Using HSE06@PBE in GPAW 26.7.0, we will calculate the band gap of 11 crystals of three elements one by one until we find one at 5.0 eV, allowing a deviation of 0.1 eV. One detail to keep in mind is that the crystal structures were relaxed with PBEsol before these calculations were made. We already know the mean atomic mass of all candidates. It is listed below.

| candidate | structure | mean atomic mass (u) |
|---|---|---|
| CaSnO2 | P4mm | 48 |
| TaBiO4 | Cmmm | 76 |
| B4PN3 | P-43m | 15 |
| SnTeO4 | Cmmm | 52 |
| NaGaTe2 | I4/mcm | 87 |
| Cd2SnO4 | Imma | 58 |
| RbGeCl3 | P2_1/m | 53 |
| MgCd3O4 | P3m1 | 53 |
| CdCO3 | R-3c | 34 |
| AlB3N4 | P3m1 | 14 |
| Ca3SbP | Pmm2 | 55 |

Here a trend helps: among crystals of three elements, a higher mean atomic mass mostly goes with a smaller band gap, according to earlier results. This guides which candidate to try next.

Starting with SnTeO4, the calculation yields 1.5 eV.

That falls short, so the next candidate is AlB3N4, with a lower mean atomic mass of 14 u. Its result is 5.0 eV.

That value is close enough to the target of 5.0 eV, and this crystal is the one the search was after. It took two runs.